Which of the crystals with the zinc-blende structure that contain sulfur has the wanted mean nearest-neighbour distance

Here the candidates are 8 crystals with the zinc-blende structure that contain sulfur, and the target is a mean nearest-neighbour distance of 1.884 Å within 0.030 Å. We compute it with rev-vdW-DF2 in VASP 6.6.1 for one crystal at a time. The following table gives the known mean atomic mass of each candidate.

```
candidate,mean atomic mass (u)
AsS,53.49
PbS,119.63
ZnS,48.72
HS,16.53
CuS,47.80
SnS,75.38
GeS,52.34
BeS,20.54
```

Earlier results for crystals with the zinc-blende structure that contain sulfur show that those with a higher mean atomic mass mostly have a larger mean nearest-neighbour distance. We use this to decide which candidate to try next. Our first candidate, AsS, gives 2.567 Å. The value exceeds the target. Next is HS, with a lower mean atomic mass, namely 16.53 u. The calculation gives 1.903 Å. So this is the crystal we were looking for.